Which of 14 films with (100) faces that contain oxygen has an electron affinity of 5.6 eV, within 0.2 eV? Candidates are calculated one after another with PBEsol, run in the unnamed plane-wave code. The candidates and their mean nearest-neighbour distance, taken from earlier calculations:

| candidate | crystal structure | film | mean nearest-neighbour distance (Å) |
|---|---|---|---|
| LaTaSi2O8(100) | I-4m2 | 6.9 Å | 1.730 |
| CaCu2O3(100) | Pmmn | 4.1 Å | 1.892 |
| ThAgPO(100) | P4/nmm | 4.0 Å | 2.370 |
| Sr2TaGaO6(100) | I4/m | 5.5 Å | 1.983 |
| ScTaO4(100) | Cmmm | 6.7 Å | 1.886 |
| YTaO4(100) | P2_1 | 10.2 Å | 1.996 |
| ZrHf3O8(100) | Cmmm | 6.8 Å | 1.985 |
| Bi2SO2(100) | Pnnm | 3.8 Å | 2.248 |
| SiGeO4(100) | Pmn2_1 | 8.3 Å | 1.752 |
| LaBiTeO2(100) | I4mm | 8.1 Å | 2.387 |
| CaLi2SiO4(100) | I-42m | 5.0 Å | 1.774 |
| K4IrO4(100) | I4/m | 11.7 Å | 2.226 |
| Sr2ZnCu2S2O2(100) | I4/mmm | 4.0 Å | 2.191 |
| HfO2(100) | Pca2_1 | 10.5 Å | 1.999 |

The choice was guided by earlier results for films with (100) faces that contain oxygen: where the mean nearest-neighbour distance is larger, the electron affinity is mostly smaller.

1. First candidate: ZrHf3O8(100). Result: 3.5 eV.
2. Too low. Next comes SiGeO4(100), whose mean nearest-neighbour distance is smaller (1.752 Å). Result: 5.7 eV.

The crystal sought has been found.